At which biaxial strain in the (0001) plane does the mean nearest-neighbour distance of Hf2Ti3N5 (R-3m) come to 2.1973 Å, within 0.0010 Å? Calculations with PBE in VASP answer this. Runs are possible at -1, 0, +1 and +2 % only.

The search begins at 0 %, which yields 2.1780 Å.

The current value is too low. It is known that stretching a crystal usually moves its atoms apart. This points the search to +1 %, and the run there gives 2.1873 Å.

By a linear estimate from the last two runs, the target lies at about +2.1 %. At the nearest setting, +2 %, the result is 2.1968 Å.

This meets the target of 2.1973 Å within the tolerance, so no further run follows.